For V4CN3 (P3m1) I wanted the pressure at which the lattice parameter c reaches 10.8490 Å, within 0.0005 Å. I searched for it with PBE calculations in VASP. The available settings are 0, 1.5, 3 and 4.5 GPa. No runs are possible between or beyond these values.

I started at 0 GPa, which gave 10.8442 Å. Starting from the extreme setting gave a result below the target, so there was only one direction left to go. I moved to 1.5 GPa, and the result was 10.8491 Å. Since this lies within the tolerance, no further runs were needed. The search took two runs in total. Exactly 10.8490 Å would be reached at about 1.47 GPa, by interpolation between the runs.